For Na9Sn4 (Cmcm), the task is to find the biaxial strain in the (001) plane at which the volume per atom comes to 28.826 Å³, give or take 0.100 Å³. The runs were done with r2SCAN in the unnamed code. Keep in mind that we can only run the calculations at 0, +1, +2 and +3 %, so the answer has to be one of those settings.

A first run at 0 % gives 27.955 Å³. The current result is too low, and stretching a crystal usually gives it more volume. Putting those two together, the next setting to try was +2 %. It gave 29.032 Å³. With the target somewhere between 0 % and +2 %, the obvious next setting is +1 %. The result is 28.488 Å³. The search ends without a match. The target of 28.826 Å³ falls between the results for the neighbouring settings +1 % and +2 %, and both miss it by more than the tolerance. +2 % comes closest, with 29.032 Å³. Interpolating linearly, the target would be reached at roughly +1.6 %.